We look for the pressure at which HfPbSO2 (P4/mmm) has a lattice parameter a of 4.06 Å. A result within 0.01 Å of this counts as a match. All runs use PBE in the unnamed plane-wave code. The settings available to us are limited to 0, 3, 6 and 12 GPa, so the search has to stay within these values.

The first run, at 0 GPa, gives 4.14 Å. At this point the result is too high. Here a basic fact helps us: pressure usually shortens the lattice parameters. Following it, we choose 6 GPa for the next run and obtain 4.09 Å. A linear estimate from the last two runs puts the target at about 9.6 GPa. The nearest setting we can use is 12 GPa, which gives 4.05 Å. The result at 12 GPa is 4.05 Å, and this is close enough to 4.06 Å. In total we needed three runs.